At which biaxial strain in the (100) plane does the strain normal to the plane of Cu2As2O7 (C2) come to 1.1 %, within 0.1 %? This is determined here with PBE calculations carried out in the unnamed code. Runs can be carried out only at -2, -1, +1 and +2 %, so the answer has to be found among these settings.

The initial run is made at +1 % and gives -0.6 %. So far the value is too low. Since a crystal that is stretched in a plane usually gets thinner across it, the next setting should lie on the side that corrects this, and -2 % was chosen. It gave 1.4 %.

The target is enclosed by the runs at -2 % and +1 %. A calculation at -1 %, which lies between them, gives 0.7 %. The closest result is that of -2 %, with 1.4 %. It belongs to one of the two neighbouring settings -2 % and -1 %, whose results enclose the target of 1.1 % without either falling within the tolerance. A straight line between them reaches the target at about -1.6 %.